At what share of Ga replaced by Ti does the formation energy of Ga2O3 (R-3c) come to -2.653 eV/atom, within 0.050 eV/atom? To answer this, we carried out PBEsol calculations with Quantum ESPRESSO. Only the settings 0, 25, 50, 75 and 100 % are accessible in these calculations.

The first run, at 100 %, gives -3.026 eV/atom. Because the first run was made at an extreme setting and its value came out too low, the search can move in one direction only. With 50 %, the result is -2.348 eV/atom. The linear estimate based on the last two runs is about 72 %. At 75 %, the nearest setting available, the result is -2.674 eV/atom. This is within the tolerance of the target, and the search ends here.

Each run mentioned in the text appears in the table below, arranged in the order of calculation.

| share replaced (%) | formation energy (eV/atom) |
|---|---|
| 100 | -3.026 |
| 50 | -2.348 |
| 75 | -2.674 |